Search over strain along [001] under uniaxial stress for a prescribed density of LaCu2Sn2 (P4/nmm)

Target: density of LaCu2Sn2 (P4/nmm) equal to 7.726 g/cm³, tolerance 0.008 g/cm³. Variable: strain along [001] under uniaxial stress. Method: r2SCAN. Program: VASP 6.6.1. Runs are available only at the following settings: 0, +1.5, +3 and +4.5 %.

At 0 %, the calculated value is 7.784 g/cm³. Because stretching a crystal usually lowers its density, and the value obtained so far is too high, the search moves to +1.5 %. This run gives 7.750 g/cm³. A straight line through the two most recent results crosses the target at approximately +2.6 %. Calculated at +3 %: 7.710 g/cm³. No available setting meets the tolerance. The target of 7.726 g/cm³ falls between the results for +1.5 % and +3 %, which are adjacent settings. Closest result: 7.710 g/cm³, with +3 %. A straight line between the two results gives the target at approximately +2.4 %.